Selecting one of the sheets that contain selenium by electron affinity

The aim was to find, among 15 sheets that contain selenium, one whose electron affinity is 5.189 eV to within 0.060 eV. I used PBE+D3(BJ) in VASP and calculated one candidate at a time. The following table shows, for every candidate, the band gap known from earlier calculations.

```
candidate                             form  band gap (eV)
ZrHfSe4                           2 layers          0.308
ZnSe                          single layer          2.332
InSe            parallel, Se over a hollow          1.032
Sc2CdSe4              parallel, Se over Sc          1.326
GaSe            parallel, Se over a hollow          1.493
Mo3Se2S4                      single layer          1.691
ZnCd3Se4                          5 layers          0.932
WSe2         turned 180°, Se over a hollow          1.367
BiSbTeSe2          turned 180°, Se over Te          0.640
Re3Te2Se2Br                   single layer          0.712
ZrHf2Se3S3                        3 layers          0.507
Bi5SbTe8Se                    single layer          0.832
Ga2InSe2S                     single layer          1.888
Bi4Te5Se                      single layer          0.927
Bi2Se3             turned 180°, Se over Se          0.698
```

I relied on a trend seen in earlier results for sheets that contain selenium: where the band gap is larger, the electron affinity mostly falls.

A first run for Bi2Se3 gives 4.998 eV.

That is too low, so I turned next to a crystal with a smaller band gap: ZrHf2Se3S3, whose band gap is 0.507 eV. It gives 5.177 eV.

This crystal is the one I was looking for.